Runs with PBEsol in the unnamed code determine at which biaxial strain in the (001) plane the density of KTaO3 (cubic perovskite) comes to 7.27 g/cm³, within 0.02 g/cm³. The available settings are limited to -3, -2, -1 and 0 %.

The search starts at -1 %, with a result of 7.15 g/cm³. So far the result is too low, and because stretching a crystal usually lowers its density, the search moves to -3 %: 7.39 g/cm³.

A straight line through the last two runs reaches the target at about -2.0 %. The nearest available setting, -2 %, gives 7.27 g/cm³. This meets the target within the tolerance. The search ends after three runs.

The following table collects the runs in the sequence in which they were performed.

\begin{tabular}{lr}
\hline
strain (\%) & density (g/cm³) \\
\hline
-1 & 7.15 \\
-3 & 7.39 \\
-2 & 7.27 \\
\hline
\end{tabular}